For Al3Pt2 (P-3m1) I wanted the pressure at which the lattice parameter c reaches 5.20 Å, within 0.01 Å. I searched for it with r2SCAN calculations in GPAW. The available settings are 0, 5, 10 and 15 GPa. No runs are possible between or beyond these values.

My first run was at 15 GPa. It gave 5.08 Å.
At this point the result was too low. It is known that pressure usually shortens the lattice parameters, and that told me which side to search on. The next setting was 10 GPa, with a result of 5.12 Å.
Drawing a straight line through the last two results, I expected the target near 0.0 GPa. The closest setting I could use was 0 GPa, which gave 5.20 Å.
Since this lies within the tolerance, no further runs were needed. The search took three runs in total.